### Finding the right strain along [100] under uniaxial stress for a chosen uniaxial stress in SrFePt (Imma)

At which strain along [100] under uniaxial stress does the uniaxial stress of SrFePt (Imma) reach -1.3 GPa, within 0.2 GPa? Calculations with PET-OMat-S in UPET 0.3.1 can answer this. Runs were possible at a fixed set of settings only. These were -2.4, -1.2, +1.2 and +2.4 %.

The first run is at +2.4 %. It gives 2.4 GPa. It is known that more stretching needs more tensile stress. With the value too high, the search turns to -1.2 %. The result there is -1.3 GPa. The target is reached, and the search ends after two runs.